### Selecting, from films with (100) faces, a crystal of given ionisation energy

Which of 13 films with (100) faces has an ionisation energy of 3.45 eV, within a tolerance of 0.10 eV? To answer this, the ionisation energy of individual candidates is calculated in turn with PBEsol in Quantum ESPRESSO. The band gap of each candidate is known from earlier calculations and is listed in the following table.

```
candidate         crystal structure                     film  band gap (eV)
Cs2SnBrCl5(100)                I4mm                   11.1 Å          2.372
Al3InO6(100)                      –  12 Å, In at the surface          3.115
Cu2AgCl3(100)                 I-4m2                    5.7 Å          1.128
LiGaO2(100)                  Pna2_1                    5.4 Å          3.398
BaSrTiO4(100)                  I4mm                    9.8 Å          1.708
Ga3In2SbAs4(100)              I-4m2                    8.4 Å          0.538
ZrO2(100)                  P4_2/mnm                    9.7 Å          3.972
KLaTi2O6(100)                 I-42m                    5.5 Å          3.120
ZrTiO4(100)                    Pmma                    7.8 Å          2.428
InAlN2(100)                  Pmn2_1                    8.2 Å          1.140
Ba2PbAs2(100)                Cmc2_1                    6.7 Å          0.428
AlGaInN3(100)                  P2_1                    4.9 Å          0.820
K2HgO2(100)                  I4/mmm                    5.8 Å          0.582
```

The choice of candidates draws on earlier results for films with (100) faces, which indicate that a larger band gap mostly goes together with a higher ionisation energy.

For LiGaO2(100), the first crystal considered, the ionisation energy comes out as 5.96 eV. Since the result exceeds the target, the next candidate is chosen with a smaller band gap. This is InAlN2(100), with a band gap of 1.140 eV, and its calculation yields 5.45 eV. The result is above the target, which points to a crystal with a smaller band gap. For Ba2PbAs2(100), with a band gap of 0.428 eV, the value obtained is 3.43 eV. As this value is within the tolerance of the target, the search is concluded, and this crystal is the one sought.